# A crystal with a given density of states at the Fermi level among crystals of three elements

Among 11 crystals of three elements, we look for one with a density of states at the Fermi level of 0.107 states/eV per atom, to within 0.010 states/eV per atom. Candidates are calculated one after another with WC in FLEUR. The geometries are those obtained by relaxing each crystal with PBE.

The following table gives the known mean atomic mass for every candidate.

| candidate | structure | mean atomic mass (u) |
|---|---|---|
| Cu6PtAs | Fm-3m | 81.4 |
| Li2InPd | F-43m | 58.8 |
| Ta2NbSi6 | C222 | 69.3 |
| HfTiN2 | Pmmn | 63.6 |
| NiCu6Pt | Fm-3m | 79.4 |
| ZrTiH4 | C2/m | 23.9 |
| Ga2PN | P3m1 | 46.1 |
| NiPtSi2 | Pmc2_1 | 77.5 |
| Li2GaPd | F-43m | 47.5 |
| TaSiC2 | P6_3mc | 58.3 |
| GdMn2Sb2 | P-3m1 | 102.1 |

The choice of candidate rests on a trend from earlier results for crystals of three elements. Those with a higher mean atomic mass mostly show a higher density of states at the Fermi level. We start with Cu6PtAs and obtain 0.384 states/eV per atom. Above the target: the next choice is Ta2NbSi6, with a lower mean atomic mass of 69.3 u, giving 0.360 states/eV per atom. The result is too high. With a lower mean atomic mass of 58.3 u, TaSiC2 is next and gives 0.369 states/eV per atom. Against the rule of thumb, TaSiC2 moved the value away from the target. The mean atomic mass alone does not decide the outcome. Being above the target, this result points to a lower mean atomic mass. Ga2PN, with 46.1 u, was therefore calculated next and gives 0.107 states/eV per atom. Its value matches the target of 0.107 states/eV per atom within the tolerance, so this is the crystal we were looking for.